### The share of Hf replaced by Zr needed for a given lattice parameter a of Hf3WO8 (P-4m2)

This section finds the share of Hf replaced by Zr at which the lattice parameter a of Hf3WO8 (P-4m2) comes to 3.5688 Å, within 0.0008 Å, using calculations with r2SCAN+D3(BJ) in the unnamed plane-wave code. Calculations are available only at 0, 33.3, 66.7 and 100 %.

Starting at 33.3 %, the result is 3.5632 Å. Too low so far. A second run at 100 % is needed to see which way to go, and it gives 3.5737 Å. A straight line through the last two runs reaches the target at about 69 %. The nearest available setting is 66.7 %, which gives 3.5684 Å. Since the value is now within the tolerance, no further runs are needed. The search took three runs in all.

Each of the runs described so far appears in the table below, in the order in which it was carried out.

```
share replaced (%)   a (Å)
33.3                3.5632
100                 3.5737
66.7                3.5684
```